At which share of Zn replaced by Mg would the mean nearest-neighbour distance of ZnAlSbTe (R3m) come to 2.6496 Å, within 0.0030 Å? We answered this with PET-OMat-S+D3(BJ) runs in UPET 0.3.1. Runs were possible only at 0, 33.3, 66.7 and 100 %.

A first run at 100 % gave 2.6915 Å. With the first run at one end of the range and its value too high, the remaining settings all lay on one side. We ran 33.3 % next and obtained 2.6509 Å. It was within the tolerance, so the search stopped there.